Our goal is a Fermi velocity of 10.91 ×10⁵ m/s for CuAuSn2 (P-3m1), within 0.03 ×10⁵ m/s, and the setting we can change is the biaxial strain in the (10-10) plane. We find it by running revPBE+D3(BJ) calculations in CP2K 2026.2. The settings available to us are limited to -1.5, 0, +1.5 and +3 %, so the search has to stay within these values.

The search starts at 0 %, where the result is 11.39 ×10⁵ m/s.

We are too high so far. A single run does not show which way to go, so a second run at +1.5 % is needed. It gives 11.18 ×10⁵ m/s.

The last two runs define a straight line, and that line reaches the target near +3.4 %. The closest setting on offer is +3 %. It gives 10.91 ×10⁵ m/s.

This is within the tolerance, so we stop. In total the search needed three runs.

To keep track of the steps, all runs are collected here in the order they were carried out.

| strain (%) | mean Fermi velocity (×10⁵ m/s) |
|---|---|
| 0 | 11.39 |
| 1.5 | 11.18 |
| 3 | 10.91 |